The aim was to find, among 17 crystals of space group R-3, a crystal whose maximum zone-centre phonon frequency without LO shift is 234.54 cm⁻¹ to within 40.00 cm⁻¹. Each candidate was calculated separately using MACE-MPA-0 in MACE 0.3.16.

For each candidate, the mean nearest-neighbour distance from earlier calculations is as follows.

```json
[
  {"candidate": "CuHgC2O6", "mean nearest-neighbour distance (Å)": 1.4921},
  {"candidate": "SiPbB2O6", "mean nearest-neighbour distance (Å)": 1.5470},
  {"candidate": "SiSn3O8", "mean nearest-neighbour distance (Å)": 1.9166},
  {"candidate": "Li2TaNbO6", "mean nearest-neighbour distance (Å)": 2.0050},
  {"candidate": "Li2TaSbO6", "mean nearest-neighbour distance (Å)": 1.9998},
  {"candidate": "La2CoNiS6", "mean nearest-neighbour distance (Å)": 2.4378},
  {"candidate": "GePbB2O6", "mean nearest-neighbour distance (Å)": 1.5590},
  {"candidate": "SnPbB2O6", "mean nearest-neighbour distance (Å)": 1.5766},
  {"candidate": "TaV6N7", "mean nearest-neighbour distance (Å)": 1.9814},
  {"candidate": "CaLi2Si2O6", "mean nearest-neighbour distance (Å)": 1.7273},
  {"candidate": "CaLa2SiO6", "mean nearest-neighbour distance (Å)": 1.9817},
  {"candidate": "MgGeSe3", "mean nearest-neighbour distance (Å)": 2.6050},
  {"candidate": "CoMo6Se8", "mean nearest-neighbour distance (Å)": 2.5343},
  {"candidate": "MgOsO3", "mean nearest-neighbour distance (Å)": 2.0015},
  {"candidate": "La4Si3O12", "mean nearest-neighbour distance (Å)": 1.9238},
  {"candidate": "La2YGaO6", "mean nearest-neighbour distance (Å)": 2.1208},
  {"candidate": "GaCuC2O6", "mean nearest-neighbour distance (Å)": 1.4738}
]
```

The choice of the next candidate is guided by earlier results for crystals of space group R-3, in which a larger mean nearest-neighbour distance mostly coincided with a lower maximum zone-centre phonon frequency without LO shift. The first candidate is SnPbB2O6, with a calculated maximum zone-centre phonon frequency without LO shift of 1156.63 cm⁻¹. Since the result is above the target, I chose a crystal with a larger mean nearest-neighbour distance, namely CoMo6Se8 (2.5343 Å), which gave 271.88 cm⁻¹. This is the crystal in question, and the search ends after two runs.